Calculations with PBE+D4 in VASP are made, candidate by candidate, to find which of 10 crystals of three elements reaches a band gap of 1.409 eV within 0.100 eV. The geometries used here were obtained from an earlier relaxation with PBEsol.

Each candidate is listed below with its known mean atomic mass.

```
candidate	mean atomic mass (u)
AlBiO3 (P6_3/mmc)	56.79
InAgAu (half-Heusler)	139.89
In3Sb2As (Imm2)	110.48
MgCdTe2 (P3m1)	97.98
BiSeCl (Pnma)	107.80
LaInCu2 (Heusler)	95.21
Mg3CdF8 (Cmmm)	28.11
LaGaIn (P-6m2)	107.82
SrCd2Ag (P4/mmm)	105.08
Ca2BrN (R-3m)	43.52
```

Earlier results for crystals of three elements show that those with a higher mean atomic mass mostly have a smaller band gap. For crystals of three elements, this is used to guide the choice. The first candidate is LaInCu2, with a calculated band gap of 0.000 eV. As the last value lies below the target, AlBiO3, with a lower mean atomic mass of 56.79 u, follows. It yields 1.382 eV. The result for AlBiO3, 1.382 eV, meets the target.